Calculations with SCAN in VASP 6.6.1, carried out for one candidate at a time, are used to find which of 12 crystals that contain lead has a band gap of 0.93 eV within 0.10 eV. Before these calculations, the structures had been relaxed using r2SCAN.

The mean atomic mass of each candidate is already known and is listed below.

| candidate | mean atomic mass (u) |
|---|---|
| Sr2TiPbO6 (P4/mmm) | 52.6 |
| SrTi2PbO6 (P4/mmm) | 48.7 |
| SrPb (P4/mmm) | 147.4 |
| MgCdPb2O4 (P4mm) | 76.9 |
| BaSrZrPbO6 (F-43m) | 61.9 |
| Si3Ge3Pb2C2 (R3m) | 74.1 |
| SnPbF4 (C222_1) | 67.0 |
| Pb2SO (Pmma) | 115.6 |
| HgPb2Te3 (Immm) | 166.3 |
| Ca2PbO4 (Pbam) | 50.2 |
| MgZn2PbTe4 (P-4m2) | 109.1 |
| Pb2TeS (R-3m) | 143.5 |

For crystals that contain lead, previous results show a smaller band gap in most cases where the mean atomic mass is higher. This relation directs the search.

Calculated first, SrPb has a band gap of 0.00 eV.

A result below the target calls for a crystal with a lower mean atomic mass. The next candidate, Pb2SO (115.6 u), gives 0.00 eV.

The value lies below the target. The search therefore moves to MgCdPb2O4, with a lower mean atomic mass of 76.9 u, and obtains 1.28 eV.

This is too high, so a crystal with a higher mean atomic mass is taken next: MgZn2PbTe4, whose mean atomic mass is 109.1 u. It gives 0.93 eV.

This crystal is therefore the one sought, and the search ends.